The task here is to find, among 12 films with (110) faces, a crystal whose electron affinity is 4.45 eV within 0.08 eV. Each candidate is calculated in turn with r2SCAN in the unnamed plane-wave code. The crystal structures used here had been relaxed beforehand with PBEsol. The following table gives the band gap for each candidate. All values come from earlier calculations.

| candidate | crystal structure | film | band gap (eV) |
|---|---|---|---|
| ReMoTe2S2(110) | Imm2 | 10.1 Å | 0.184 |
| Zn2CuPbO4(110) | – | 8 Å, Pb at the surface | 0.370 |
| Ca3CdO4(110) | P4/mmm | 11.9 Å | 2.382 |
| GaCuSe2(110) | I-42d | 17.7 Å | 1.071 |
| Ge3Sn(110) | C2/m | 11.9 Å, H-capped | 0.733 |
| PbSe(110) | rock salt | 13.1 Å | 1.057 |
| Zn2CuGeO4(110) | – | 8 Å, Ge at the surface | 1.036 |
| Ga2AsP(110) | I-42d | 5.9 Å | 0.489 |
| Sc2Si2O7(110) | C2/m | 10.1 Å | 4.800 |
| NbVO4(110) | I4_1md | 4.7 Å | 0.598 |
| CdTe(110) | zinc blende | 9.2 Å | 1.920 |
| Pb4TeSe2S(110) | P4mm | 12.3 Å | 0.984 |

Among films with (110) faces, a larger band gap mostly goes with a smaller electron affinity, as earlier results show. This tells us which candidates to try first. Starting with Ca3CdO4(110), we obtain an electron affinity of 1.88 eV. This is too low, so the next candidate should have a smaller band gap. We take ReMoTe2S2(110), with a band gap of 0.184 eV, and obtain 4.57 eV. From a straight line through the two latest results, the target should be near a band gap of 0.282 eV. The nearest candidate left is Zn2CuPbO4(110), at 0.370 eV, with a result of 4.42 eV. This is close enough to the target of 4.45 eV, so this is the crystal we set out to find.